A substitution energy of 2.36 eV is wanted, within 0.09 eV. The candidates are 10 tellurium-doped crystals that contain phosphorus. Each is calculated in turn, with PBEsol in VASP.

Earlier work provides distance to the site's neighbours for each candidate, as listed in the following table.

| candidate | crystal structure | defect | mean distance to neighbours (Å) |
|---|---|---|---|
| Cr5P4I4 | P3m1 | Te-doped, cell of 26 atoms | 2.678 |
| LaOs4P12 | Im-3 | Te-doped, cell of 34 atoms | 2.516 |
| AlIn4P5 | I-4 | Te-doped, cell of 30 atoms | 2.846 |
| Al2In4Sb5P | P3m1 | Te-doped, cell of 36 atoms | 2.854 |
| In3Sb2P | P3m1 | Te-doped, cell of 24 atoms | 2.904 |
| GaP | zinc blende | Te-doped, cell of 32 atoms | 2.651 |
| AlIn2SbP2 | P3m1 | Te-doped, cell of 24 atoms | 2.824 |
| HfCu2P2 | P-3m1 | Te-doped, cell of 30 atoms | 2.788 |
| PtP2 | Pa-3 | Te-doped, cell of 48 atoms | 2.514 |
| B4PN3 | Pmm2 | Te-doped, cell of 32 atoms | 2.077 |

The choice is guided by earlier results for tellurium-doped crystals that contain phosphorus. In these, a larger distance to the site's neighbours mostly went with a lower substitution energy. A first calculation is made for Te-doped Al2In4Sb5P. It gives 0.02 eV. The result is too low. A smaller distance to the site's neighbours is therefore sought. Te-doped LaOs4P12 is chosen (2.516 Å), and it gives 1.07 eV. From a straight line through the last two results, about 2.101 Å is expected for the distance to the site's neighbours. Te-doped B4PN3 is nearest among those left, with 2.077 Å. It gives 6.89 eV. A straight line through the last two results puts the target at a distance to the site's neighbours of about 2.419 Å. Of the crystals left, Te-doped PtP2 comes nearest, with 2.514 Å. It gives 2.38 eV. The target of 2.36 eV is met by this crystal. The search stops here.